# Which of the crystals that contain platinum comes closest to a target density of states near the Fermi level?

We look for a crystal with a density of states near the Fermi level of 0.271 states/eV per atom, give or take 0.040 states/eV per atom, among 10 crystals that contain platinum. The calculations use PBE in Quantum ESPRESSO 7.5 and are done for one candidate at a time.

Earlier calculations give the mean nearest-neighbour distance of each candidate, listed in the table below.

```json
[
  {"candidate": "Al4NiPtRu2 (Pm)", "mean nearest-neighbour distance (Å)": 2.5105},
  {"candidate": "CoCu2Pt (Cmmm)", "mean nearest-neighbour distance (Å)": 2.5921},
  {"candidate": "LaInPt (P-62m)", "mean nearest-neighbour distance (Å)": 2.9728},
  {"candidate": "PtIr (C2/m)", "mean nearest-neighbour distance (Å)": 2.7062},
  {"candidate": "NiPt3 (Cu3Au type)", "mean nearest-neighbour distance (Å)": 2.7390},
  {"candidate": "PdPtSiGe (Pm)", "mean nearest-neighbour distance (Å)": 2.4673},
  {"candidate": "PdPt2IrSi4 (Pm)", "mean nearest-neighbour distance (Å)": 2.4257},
  {"candidate": "Pt2Si (P-62m)", "mean nearest-neighbour distance (Å)": 2.4289},
  {"candidate": "TiAlPtW (P4mm)", "mean nearest-neighbour distance (Å)": 2.7051},
  {"candidate": "ZnPtSn2 (P-3m1)", "mean nearest-neighbour distance (Å)": 2.7021}
]
```

We can be guided by a trend seen before in crystals that contain platinum: those with a larger mean nearest-neighbour distance mostly have a higher density of states near the Fermi level.

A calculation for NiPt3 comes first and yields 1.636 states/eV per atom. This is too high, so we turn to a crystal with a smaller mean nearest-neighbour distance: PdPt2IrSi4, with 2.4257 Å. It gives 0.250 states/eV per atom. Since this crystal meets the target, the search is finished after two runs.